The target is a bulk modulus of 96.4 GPa for SrMg2N2 (P-3m1), with a tolerance of 1.0 GPa. The setting varied is biaxial strain in the (0001) plane. Each run is a PBEsol calculation in Quantum ESPRESSO 7.5. Runs are available only at -0.8, 0, +0.8 and +1.6 %.

Starting at 0 % gives a value of 99.4 GPa. The value lies above the target. A second point is needed. At -0.8 %, the result is 104.5 GPa. A linear estimate from the last two runs puts the target near +0.47 %. The run is made at +0.8 %, the closest available setting. The result is 94.4 GPa. The target of 96.4 GPa is bracketed by 0 % and +0.8 %. These are adjacent settings. Neither result lies within the tolerance. +0.8 % gives the closest value, 94.4 GPa. On a straight line between the two, the target is reached at about +0.48 %.